### Which of the crystals of space group R-3m has the required mean nearest-neighbour distance

This search goes through 13 crystals of space group R-3m one at a time, calculating the mean nearest-neighbour distance with PBEsol in the unnamed code, until one reaches 2.94 Å within 0.04 Å. The table lists the known mean atomic mass of every candidate.

```
candidate  mean atomic mass (u)
Y2CO                         51
YSi2                         48
Ag5Pt3                      141
Cu5Pt3                      113
MgPd4O8                      44
Sr3V2O8                      38
Zr5Al2C3                     55
Ti2Ta2VC5                    57
Ti3Co4Ag                     61
GeSnSe2                      87
SnN3                         40
Na4PdPt                      66
Sb                          122
```

Among earlier results for crystals of space group R-3m, those with a higher mean atomic mass mostly have a larger mean nearest-neighbour distance, which guides the choice here.

Starting with Sr3V2O8, we obtain 1.88 Å. The result is below the target, so we moved to Sb, whose mean atomic mass is higher at 122 u. It gives 2.93 Å. This is the crystal sought, so the search ends here.